Finding a crystal with a wanted ionisation energy among films that contain sulfur

The question here is which of 10 films that contain sulfur has an ionisation energy of 7.21 eV, within 0.09 eV. We calculate the ionisation energy one candidate at a time, with PBE0@PBE in GPAW. We started from structures that had been relaxed with PBEsol. Here is the band gap for each candidate, as found in earlier calculations.

```
candidate       crystal structure    film  band gap (eV)
Sr2SO(11-20)                 R-3m   5.9 Å          3.347
Ca2ZrSnS6(010)             P2_1/c  14.0 Å          2.469
Zn4SeS3(010)                   Cm   7.7 Å          4.438
K2S3(100)                  Cmc2_1   7.1 Å          3.518
LiGaS2(010)                Pna2_1   7.9 Å          4.789
ZnCd2SeS2(100)              I-4m2   8.1 Å          3.194
BaS(110)                rock salt   6.8 Å          2.898
BiSbTe2S(010)                  Pm  14.7 Å          1.509
Zn3SeS2(100)                 Imm2   5.8 Å          4.067
Li3PS4(100)                 I-42m   8.3 Å          3.962
```

Among films that contain sulfur, a larger band gap has mostly gone with a higher ionisation energy in earlier results, and the search uses this to choose candidates.

The first candidate is BiSbTe2S(010), and its ionisation energy comes out at 5.45 eV. That is too low, so we move to a crystal with a larger band gap: ZnCd2SeS2(100), at 3.194 eV. It gives 6.73 eV. From the last two results, a linear estimate gives a band gap of about 3.826 eV. Li3PS4(100), at 3.962 eV, is the closest remaining candidate, and the calculation gives 6.86 eV. Since we fell short, the next choice is Zn3SeS2(100), with a larger band gap of 4.067 eV. Its result is 7.04 eV. Below target. Going to a larger band gap, we calculate Zn4SeS3(010) (4.438 eV) and get 7.24 eV. This is the crystal we were looking for, and the search ends here.